Which of the crystals of space group I4/m has the wanted band gap

The aim is to find, among 12 crystals of space group I4/m, one with a band gap of 3.397 eV, within 0.100 eV. Candidates are calculated one at a time with mBJ in VASP 6.6.1. All calculations start from structures relaxed with PBEsol. Below, the known mean atomic mass is given for each candidate.

```
candidate,mean atomic mass (u)
Ba2SnPbO6,69.66
Pb5TeS4,129.18
ZrHfPb2O6,78.01
Sr2NbBiO6,57.31
Sr2HfTiO6,49.76
HfTiPb2O6,73.68
HfSnPb2O6,80.76
Mg2HfSnO6,44.18
Sr2GaSbO6,46.27
Sr2ZrTiO6,41.03
HfGe2SnO6,53.85
Sr2ZrSnO6,48.12
```

Earlier results for crystals of space group I4/m show that those with a higher mean atomic mass mostly have a smaller band gap, and this guides the choice. The search begins with Sr2ZrSnO6, which gives 5.302 eV. Too high. Next comes HfSnPb2O6, whose mean atomic mass is higher at 80.76 u, and it gives 3.423 eV. With the target of 3.397 eV met within the tolerance, this crystal is the one that was looked for.